# Ionisation energy of sheets that contain bromine: search for a target value

The search looks among 9 sheets that contain bromine for one with an ionisation energy of 5.6 eV, within 0.1 eV. Candidates are calculated one by one with r2SCAN+D3(BJ) in VASP. Earlier calculations give the band gap for every candidate, as listed below.

```
candidate           form  band gap (eV)
Zn2PBr          2 layers          0.366
NbSeSBr2    single layer          1.481
AuBr            2 layers          2.052
Cd3Br4Cl2       2 layers          3.856
InBr3           2 layers          3.356
ZnCdBr2Cl2  single layer          4.225
CdBr2       single layer          3.963
La2GeBr2    single layer          0.672
MoTe4Br         2 layers          1.165
```

Earlier results for sheets that contain bromine show that those with a larger band gap mostly have a higher ionisation energy. This trend guided the choice of candidates. ZnCdBr2Cl2 comes first and gives an ionisation energy of 7.6 eV. Since the value is above the target, AuBr is chosen for its smaller band gap of 2.052 eV. Its result is 5.5 eV. This is the crystal sought. The search took two runs.